**A target mean nearest-neighbour distance among crystals that contain copper**

A mean nearest-neighbour distance of 1.9028 Å, within 0.0300 Å, is wanted from one of 16 crystals that contain copper. Calculations with TM in VASP 6.6.1 test the candidates one after another. The mean atomic mass is already known for each candidate.

| candidate | structure | mean atomic mass (u) |
|---|---|---|
| SmCuO3 | cubic perovskite | 52.4 |
| AlCuRh2 | P4/mmm | 74.1 |
| In3NiCu | P3m1 | 93.3 |
| NiCu3 | Cmmm | 62.3 |
| HfCu2P2 | P-3m1 | 73.5 |
| NbCuN2 | R-3m | 46.1 |
| AlCd2CuSe4 | I-4 | 78.9 |
| LaCuO3 | cubic perovskite | 50.1 |
| Y3CuN | Pm-3m | 68.9 |
| NiCuAu2Sn2 | Immm | 125.6 |
| Cu3Ag | Cmmm | 74.6 |
| Cu3Rh | Cmmm | 73.4 |
| AlCdCuHgSe4 | I-4 | 89.9 |
| CuPt2 | I4/mmm | 151.2 |
| CuScO2 | P6_3/mmc | 35.1 |
| NiCuAg2Sn2 | Immm | 95.9 |

Earlier results on crystals that contain copper show mean atomic mass and mean nearest-neighbour distance rising together in most cases. So a higher mean atomic mass points to a larger mean nearest-neighbour distance. The first calculation, for AlCd2CuSe4, gives a mean nearest-neighbour distance of 2.4602 Å. Since the value is too high, the next candidate has a lower mean atomic mass. That is NbCuN2, with 46.1 u. Its result is 1.9070 Å. That matches the target of 1.9028 Å. The search ends here.